We want to find, among 12 crystals that contain ruthenium, one with a volume per atom of 15.852 Å³, give or take 0.200 Å³. Candidates are calculated one after another with PBE in CP2K.

We already have the mean atomic mass for all the candidates. It is given in the table below.

```
candidate,structure,mean atomic mass (u)
HfRu,CsCl type,139.8
Ti4Ru2C3N3,Pm,39.3
CoRuSi4,P4/mmm,45.4
Al2RhRu,P4/mmm,64.5
ZrRuN2,R-3m,55.1
Sc2Ru2SiGe,Pmn2_1,65.5
PtRu3Si3Ge,Pm,81.9
Al6Cu2Ru,I4/mmm,43.3
Ru3Sb,Cu3Au type,106.2
NbRu,P4/mmm,97.0
ZrPtRuSi2,I-4m2,88.7
CoRu3Si8,Pm-3m,48.9
```

Among crystals that contain ruthenium, a higher mean atomic mass has mostly gone with a larger volume per atom in earlier results. We use this to choose the next candidate.

The first candidate is ZrRuN2, and its volume per atom comes out as 10.693 Å³. The result is too low. Choosing a higher mean atomic mass, we take HfRu, whose mean atomic mass is 139.8 u, and get 17.108 Å³. The result is too high. Choosing a lower mean atomic mass, we take NbRu, whose mean atomic mass is 97.0 u, and get 15.975 Å³. The result meets the target of 15.852 Å³, so this is the crystal we wanted.